Which of 11 crystals that contain boron has a formation energy of 0.137 eV/atom within 0.020 eV/atom? Candidates calculated in turn with LDA using VASP 6.6.1. Mean atomic mass is available for every candidate:

| candidate | mean atomic mass (u) |
|---|---|
| GaInB2Sb2P2 (P3m1) | 64 |
| B3AsPN (P3m1) | 25 |
| FeCoNi2B4 (Pm) | 34 |
| Co4B3 (C2/c) | 38 |
| MnPd3B2C2 (P-6m2) | 52 |
| BAs (zinc blende) | 43 |
| NbBO4 (I4_1/amd) | 28 |
| Fe2CoNiB2 (Fmm2) | 42 |
| AlB2P3 (P3m1) | 24 |
| FePdB2 (Amm2) | 46 |
| MnBN2 (P-6m2) | 23 |

Among crystals that contain boron, those with a higher mean atomic mass have mostly had a higher formation energy in earlier results, so the search uses mean atomic mass as a guide.

First candidate: Fe2CoNiB2. Formation energy: −0.353 eV/atom. Below target, so higher mean atomic mass next: FePdB2, mean atomic mass 46 u, gives −0.191 eV/atom. Estimate by straight line: mean atomic mass ≈ 54 u. Next MnPd3B2C2 (52 u): 0.444 eV/atom. Result of the search: none. The target was 0.137 eV/atom, and the results together with the guiding rule narrowed the mean atomic mass of the wanted crystal to the range 46 u to 52 u. The untried candidates all lie outside it. Of the three runs made, the one for MnPd3B2C2 came nearest, with 0.444 eV/atom.